Finding the thickness of a film with (110) faces that gives SrS (rock salt) a chosen surface energy

At which thickness of a film with (110) faces does the surface energy of SrS (rock salt) reach 0.896 J/m², within 0.002 J/m²? We answer this with PBEsol calculations in VASP 6.6.1. The calculations cover only the settings 4.2, 8.5, 12.7 and 16.9 Å.

The first run, at 4.2 Å, gives 0.748 J/m².

With the first run at the outermost setting and its value too low, all remaining settings lie on a single side. The calculation therefore continues with 12.7 Å, which yields 0.893 J/m².

The previous step moves toward the target but stops short of it. A run further on, at 16.9 Å, returns 0.897 J/m².

That meets the target: at 16.9 Å the value is 0.897 J/m², after three runs.

The table below collects the runs just described and keeps the order in which they were carried out.

```
thickness (Å)  surface energy (J/m²)
4.2                            0.748
12.7                           0.893
16.9                           0.897
```